**Finding the share of Co replaced by Ni that gives CoPd (R-3m) a target lattice parameter c**

For CoPd (R-3m), we look for the share of Co replaced by Ni at which the lattice parameter c comes to 12.6112 Å within 0.0080 Å. All runs use PBEsol and are done in VASP. Runs can be done at 0, 25, 50, 75 and 100 %, but not at any setting in between or beyond.

At 0 %, the first result is 12.6698 Å. The value from the first run, taken at one end of the settings, is too high. Settings on one side are all that is left to try. Next comes 50 %, giving 12.5771 Å. From a straight line through the two latest results, the target should be reached at about 32 %. Running at 25 %, the nearest option, gives 12.6128 Å. This result is close enough, so no further runs are needed.